## Screening crystals of three elements for a target effective hole mass

Here we search among crystals. There are 11 crystals of three elements to choose from. We want an effective hole mass of 0.35 mₑ (within 0.06 mₑ). Each calculation uses VASP 6.6.1 with HSE06 and covers one candidate. Before these calculations, each structure was relaxed with r2SCAN+rVV10.

The table below lists the band gap for each candidate. These values come from earlier calculations.

| candidate | structure | band gap (eV) |
|---|---|---|
| B4PN3 | Imm2 | 2.262 |
| Ga2BN3 | Amm2 | 3.698 |
| Ge3SnO6 | R3 | 3.885 |
| Ga5BN6 | P-62m | 3.090 |
| B4P3N | Imm2 | 0.862 |
| Ge4TeSe3 | P2_1/m | 1.138 |
| GaBN2 | Amm2 | 3.917 |
| SnPb3O6 | R3 | 2.845 |
| GaB2N3 | Amm2 | 4.480 |
| Sn5PbO8 | P-1 | 1.968 |
| Sr3PbO4 | I4mm | 3.100 |

Among crystals of three elements, a larger band gap mostly goes with a larger effective hole mass. This guides our choice.

We begin with GaBN2. Its calculated effective hole mass is 1.72 mₑ.

Since the value exceeds the target, the next candidate should have a smaller band gap. This is B4PN3, at 2.262 eV, which yields 0.77 mₑ.

A linear estimate gives a band gap of about 1.530 eV. We choose Ge4TeSe3, whose band gap of 1.138 eV is the closest remaining. The calculation gives 0.43 mₑ.

Fit a straight line to the last two points. The target falls at a band gap of roughly 0.874 eV. We pick B4P3N (0.862 eV), the nearest one left. We get 0.34 mₑ.

We have found the crystal we were looking for. The search is over.